The target is a density of 10.459 g/cm³ for HfNbCN (P4/mmm), within 0.010 g/cm³. I varied the biaxial strain in the (001) plane and calculated each setting with SevenNet-0 in SevenNet 0.13.0. The settings available to me are 0, +0.5, +1 and +1.5 %, and nothing in between.

Starting at 0 %, I got 10.613 g/cm³. Right now the value is too high. Since stretching a crystal usually lowers its density, I moved to +1 %. The value there is 10.464 g/cm³. That result meets the target within the tolerance. No further runs are needed.